At which share of Ti replaced by Nb does the lattice parameter a of TiH2 (fluorite) reach 4.41 Å, within 0.01 Å? We answer this with calculations using MS2 in VASP. Only a fixed set of settings is available. These are 0, 25, 50, 75 and 100 %.

We begin with 25 %. This gives 4.44 Å. This value is too high. One run does not show which way to go. So we make a second run at 50 %. It gives 4.47 Å. The direction was wrong. We switch to the other side with 0 %. This gives 4.41 Å. This result matches 4.41 Å within the tolerance. So the search is complete.